### Dependence of the net spin moment per atom of Mn3SnC (Pm-3m) on the biaxial strain in the (001) plane

This section determines the biaxial strain in the (001) plane that brings the net spin moment per atom of Mn3SnC (Pm-3m) to 0.603 μB, to within 0.004 μB, using PBE as implemented in VASP 6.6.1. Calculations are available only at the settings -2, -1, 0, +1 and +2 %.

The search begins at +2 %, where the result is 0.682 μB. First run: extreme setting, value too high. Only the settings on one side remain, so +1 % comes next. Result: 0.651 μB. The last two results, joined by a straight line, point to about -0.5 %. Since the nearest available setting is -1 %, the next run is made there. It gives 0.619 μB. A linear estimate from the last two results places the target near -2.0 %. The closest setting that can be used is -2 %, and it yields 0.601 μB. Since this value is within the tolerance of the target value, no further runs are needed.